Objective: identify which of 8 crystals of space group P4/mmm has a formation energy of -1.733 eV/atom, within 0.100 eV/atom. The formation energy is calculated with SevenNet-0 in SevenNet, one candidate at a time. Candidate mean nearest-neighbour distances from earlier calculations are tabulated below.

| candidate | mean nearest-neighbour distance (Å) |
|---|---|
| Ba2ZrTiO6 | 2.2090 |
| Zr2CuSbO6 | 2.2193 |
| Al4Ni3Cu | 2.5055 |
| Ba2ZrNbO6 | 2.2584 |
| Mn2ZnAu | 2.7313 |
| HfGeSO2 | 2.3017 |
| NiPt2W | 2.7322 |
| Zn2PdPt | 2.6633 |

Guide for crystals of space group P4/mmm: a larger mean nearest-neighbour distance mostly means a higher formation energy, according to earlier results.

1. Candidate 1: Zr2CuSbO6. Result: -1.929 eV/atom.
2. To raise the value, a crystal with a larger mean nearest-neighbour distance is taken: Ba2ZrNbO6, at 2.2584 Å. Its result is -3.020 eV/atom.
3. The rule of thumb fails for Ba2ZrNbO6, whose result moved away from the target. The mean nearest-neighbour distance is not the sole influence. Further candidates follow. Since the value falls short of the target, Al4Ni3Cu is chosen next for its larger mean nearest-neighbour distance of 2.5055 Å. Result: -0.571 eV/atom.
4. The last value is too high. Moving to a smaller mean nearest-neighbour distance, the next candidate is HfGeSO2, with 2.3017 Å. It gives -1.713 eV/atom.

This crystal meets the target of -1.733 eV/atom within tolerance. The search ends after four runs.